Finding a crystal with a wanted effective hole mass among crystals that contain aluminium

Which of 9 crystals that contain aluminium has an effective hole mass of 0.5 mₑ, within 0.1 mₑ? We calculate the effective hole mass for one candidate at a time with PBE in VASP 6.6.1.

From earlier calculations, the candidates have these band gaps:

```
candidate         structure  band gap (eV)
Al2In2SbAs2P             C2          0.549
LuScAl2O6              Pmma          3.727
Ti2AlPt2P               R3m          0.664
LaAl2SbO6               R32          1.758
Al3In3As5P             P3m1          0.490
Y2Sc4AlGa3In2N12         C2          1.793
AlIn5P6                P31m          0.868
Al12Sb3As8P              Cm          1.269
Al10GaBN12               P1          3.652
```

For crystals that contain aluminium, earlier results show that a larger band gap mostly goes with a larger effective hole mass. This guides the choice.

1. We start with Al10GaBN12, which gives 0.7 mₑ.
2. The value is too high. Next comes Y2Sc4AlGa3In2N12, whose band gap is smaller, at 1.793 eV. It gives 0.5 mₑ.

This crystal fits. No further candidate is needed.